Finding the biaxial strain in the (0001) plane that gives SiC (wurtzite) a chosen volume per atom

This section looks for the biaxial strain in the (0001) plane that gives SiC (wurtzite) a volume per atom of 10.4 Å³, allowing a tolerance of 0.1 Å³. The calculations were carried out with PET-MAD-S 1.6 in UPET. Only a fixed set of settings was available for the calculations, namely -1.5, 0, +1.5 and +3 %, so the answer has to be one of these.

Starting at +3 % gives a value of 10.9 Å³. It is known that stretching a crystal usually gives it more volume. As the result up to this point was too high, this pointed towards +1.5 %, which gave 10.7 Å³. Moving in the same direction but further, to -1.5 %, gives 10.1 Å³. A linear estimate based on the last two runs gives about 0.0 %. The nearest available setting is 0 %, and there the result is 10.4 Å³. With 10.4 Å³ at 0 %, the target is met, and four runs were needed altogether.